## Locating the share of Cl replaced by Br that yields a desired formation energy for K2WCl6 (Fm-3m)

At which share of Cl replaced by Br does the formation energy of K2WCl6 (Fm-3m) reach -1.171 eV/atom, within 0.008 eV/atom? We answer this with SevenNet-l3i5 calculations in SevenNet 0.13.0. No setting other than 0, 33.3, 50, 83.3 and 100 % can be sampled.

The search begins at 83.3 %, with a result of -1.188 eV/atom. This is too low, and one run does not show which direction raises it. A second run at 50 % gives -1.271 eV/atom. That step was in the wrong direction. A run on the opposite side, at 100 %, yields -1.149 eV/atom. No available setting meets the tolerance. The target -1.171 eV/atom falls between the results for 83.3 % and 100 %, of which 83.3 % comes closest at -1.188 eV/atom, and a straight line between them reaches the target near 91 %.